The electron affinity of GaAlN2 (P3m1) depends on the thickness of a film with (11-20) faces, and the task is to find the setting at which it equals 3.58 eV within 0.02 eV. All calculations use HSE06@PBE in GPAW. Before these calculations, the structures were relaxed with a different method, PBE. For this question, the available settings are 4.8, 6.3, 7.9 and 9.5 Å. Runs at any setting in between cannot be made.

At 7.9 Å, the first run gives a value of 3.29 eV.

This is too low, and a single run does not show which way the setting should move, so a second run is made at 4.8 Å. It gives 3.59 eV.

This is close enough to the target to end the search, which took two runs in total.